Which of 10 films with (11-20) faces has a surface energy of 0.73 J/m², to within 0.07 J/m²? To answer this, the surface energy is calculated for one candidate at a time, with PBE in the unnamed plane-wave code. Each candidate's mean nearest-neighbour distance, known from earlier work of this kind, is given in the table that follows.

```
candidate          crystal structure    film  mean nearest-neighbour distance (Å)
Mg4TeSe3(11-20)                  R3m   6.5 Å                                2.566
GaBP2(11-20)                    P3m1   8.8 Å                                2.050
TiSiC2(11-20)                   P3m1   8.0 Å                                1.904
Co2Ni3Cu2(11-20)                 R3m   6.2 Å                                2.404
AlInSbAs(11-20)                 P3m1  15.3 Å                                2.572
CdHgTeS(11-20)                   R3m   6.7 Å                                2.601
BaSrO2(11-20)                   R-3m   7.6 Å                                2.404
TaMoCN(11-20)                   P3m1   4.4 Å                                2.102
Al2GaIn2P5(11-20)                R3m   6.0 Å                                2.396
Bi(11-20)                       R-3m   4.6 Å                                3.072
```

Among films with (11-20) faces, a larger mean nearest-neighbour distance has mostly gone together with a lower surface energy in earlier results, and this is used to choose among the candidates. The first candidate is CdHgTeS(11-20), whose surface energy comes out as 0.16 J/m². The result is below the target. We therefore move to a smaller mean nearest-neighbour distance and take Al2GaIn2P5(11-20) (2.396 Å), which gives 0.73 J/m². This is the crystal that was sought, so the search stops after two runs.